Adjusting the biaxial strain in the (0001) plane to set the minimum optical phonon frequency of B2PN (R3m)

The aim was to find the biaxial strain in the (0001) plane that brings the minimum optical phonon frequency of B2PN (R3m) to 290.87 cm⁻¹, within a tolerance of 0.30 cm⁻¹, on the basis of PET-OMAD-S calculations carried out in UPET 0.3.1. Runs can be carried out only at -1.5, -0.75, 0, +0.75 and +1.5 %, with no intermediate settings.

A first calculation at 0 % gives a value of 288.53 cm⁻¹. This falls below the target, so a second run at +0.75 % was needed to see which way to proceed, and it gives 290.88 cm⁻¹. This agrees with the target of 290.87 cm⁻¹ within the tolerance, and the search therefore ends here.